Worked exercise: screening crystals that contain silicon for a given Young's modulus

The exercise asked which of 8 crystals that contain silicon had a Young's modulus of 65 GPa, within 3 GPa. The Young's modulus was calculated with MACE-MPA-0 in MACE, one candidate at a time. Earlier calculations had given the volume per atom for every candidate. These values are collected in the following table.

```
candidate          structure  volume per atom (Å³)
HfTaSiC                  R3m                 14.72
GdCo2SiGe               I4mm                 15.57
Si14GeC                P-42m                 19.08
Y2Si2O7               P2_1/c                 13.32
CoNi6IrSi8                Pm                 12.34
MgSiAs2               Pna2_1                 24.27
NiPdSi2                   Pm                 13.43
SiPbO3      cubic perovskite                 10.72
```

Among crystals that contain silicon, earlier results showed that the Young's modulus was mostly lower where the volume per atom was larger. The search followed this trend.

1. Starting with SiPbO3, we found a Young's modulus of 181 GPa.
2. Being too high, the result led to the choice of MgSiAs2, a crystal with a larger volume per atom of 24.27 Å³, which yielded 63 GPa.

This crystal met the target within the tolerance, and the search ended after two runs.